Fermi velocity of AlRu (CsCl type) as a function of strain along [111] under uniaxial stress

At which strain along [111] under uniaxial stress does the Fermi velocity of AlRu (CsCl type) reach 5.840 ×10⁵ m/s, within 0.004 ×10⁵ m/s? We answer this with LDA calculations in SIESTA 5.4.2. Calculations are available only at -3, -2, -1 and 0 %.

Starting at 0 % gives 5.809 ×10⁵ m/s.

The first run, at an extreme setting, gave a value too low, so only settings on one side remain. −1 % is next and gives 5.840 ×10⁵ m/s. This meets the target of 5.840 ×10⁵ m/s within tolerance, ending the search after two runs.